This section asks which thickness of a film with (110) faces gives HgTe (zinc blende) an electron affinity of 4.56 eV, within 0.02 eV, and answers it with PBEsol calculations in VASP. Calculations can be done at 7, 9.3, 11.6 and 14 Å and at no other setting.

The search begins at 7 Å, with a result of 4.14 eV. A value that is too low at the outermost setting leaves a single direction open. The search therefore continues with 9.3 Å and obtains 4.27 eV. The last step went the right way but not far enough, so the next run is at 11.6 Å, further on. It gives 4.45 eV. Moving in the same direction, since the last step did not go far enough, the next run at 14 Å yields 4.55 eV. This agrees with 4.56 eV to within the tolerance, and the search is complete.